**Searching among crystals of three elements for a chosen band gap**

This search covers 17 crystals of three elements. The aim is a band gap of 3.00 eV, within 0.10 eV, calculated with PBE+D3(BJ) in GPAW 26.7.0, one crystal after another. Before these calculations, another method, PBE, relaxes the crystal structures. For guidance we list the known mean atomic mass of each candidate:

| candidate | mean atomic mass (u) |
|---|---|
| Ge3SnO8 (P2/m) | 38.72 |
| LuGaO3 (R3c) | 58.54 |
| LiIO3 (P6_3) | 36.37 |
| ZnCdTe2 (P3m1) | 108.25 |
| Ga2AsP (P-4m2) | 61.34 |
| Ga2SbAs (P3m1) | 84.03 |
| KLaCl4 (R-3m) | 53.30 |
| MgSiN2 (I-42d) | 20.10 |
| LiInO2 (I4_1/amd) | 38.44 |
| Si2GeC (P3m1) | 35.20 |
| GaBi3Br3 (Pm-3m) | 133.77 |
| Al5Ga3N8 (P-4) | 28.51 |
| AlIn3P4 (Amm2) | 61.92 |
| Cd3HgS4 (P3m1) | 83.26 |
| AlSbO4 (P3_121) | 35.46 |
| Ga2PN (P3m1) | 46.11 |
| Na2In3Sn3 (Pmmm) | 93.32 |

The choice follows a trend from earlier results: in crystals of three elements, the mean atomic mass and band gap mostly move in opposite directions, so a higher mean atomic mass points to a smaller band gap.

Si2GeC goes first, with a band gap of 0.00 eV. We need a higher value and turn to MgSiN2, with a lower mean atomic mass of 20.10 u. It returns 3.47 eV. We fit a straight line to the last two results and find a mean atomic mass of about 22.15 u. Among the rest, Al5Ga3N8 (28.51 u) is nearest. It gives 3.06 eV. This crystal is the one the search looks for, so it stops here.